Here, 11 films with (100) faces are candidates for a maximum atomic spin moment of 0.958 μB, with a tolerance of 0.100 μB. Their maximum atomic spin moments are calculated singly with r2SCAN, run in the unnamed plane-wave code, until one fits. Previous calculations have established the density of states near the Fermi level of all the candidates, which are summarised in the table below.

| candidate | crystal structure | film | DOS within 0.2 eV of the Fermi level (states/eV per atom) |
|---|---|---|---|
| Al4Co3Ni2Ru3(100) | P2/m | 12.1 Å | 0.8 |
| LiZn2Ru(100) | – | 7 Å, Li at the surface | 0.4 |
| In7Tl2Ru3(100) | – | 10 Å, Tl at the surface | 0.5 |
| MnGaNi2(100) | – | 8 Å, Mn at the surface | 0.6 |
| YMnAl(100) | – | 10 Å, Al at the surface | 0.8 |
| Al4Co2Cu3(100) | – | 9 Å, Co at the surface | 0.4 |
| TiAl2Cu3(100) | – | 11 Å, Ti at the surface | 0.4 |
| FeCo(100) | – | 8 Å, Fe at the surface | 0.5 |
| Sr2Fe2Se2OF2(100) | I4/mmm | 8.0 Å | 0.1 |
| MnGa2Ni4Re(100) | – | 8 Å, Re at the surface | 0.7 |
| TiTa3NbC5(100) | – | 9 Å, Ti at the surface | 0.3 |

Previous results for films with (100) faces reveal that the density of states near the Fermi level and the maximum atomic spin moment tend to rise together, those with a higher density of states near the Fermi level mostly having a larger maximum atomic spin moment. This helps to narrow the search.

The search starts with In7Tl2Ru3(100), which gives 1.195 μB.

Too high, then. Moving to a lower density of states near the Fermi level leads to LiZn2Ru(100) (0.4 states/eV per atom), for which the calculation returns 0.980 μB.

This crystal is therefore the one sought, and the search ends here.